**A target distance to the site's neighbours for GeO2 (rutile): search over the share of Ge replaced by Pb**

For GeO2 (rutile), a distance to the site's neighbours of 1.879 Å is wanted, within 0.010 Å. The share of Ge replaced by Pb that gives it is found from HSE06 calculations in the unnamed plane-wave code. Available settings: 0, 6.25, 12.5 and 25 %. No other settings can be run.

The search is started at 25 %. The result is 2.090 Å.

Too high a value was returned by the first run. That run had been made at an extreme setting. For this reason the remaining candidates all lie on one side, and 6.25 % is taken next. The result is 2.077 Å.

The last change helped, but not enough. So the search goes further, to 0 %. There, 1.885 Å is found.

This is within the tolerance, and the search ends.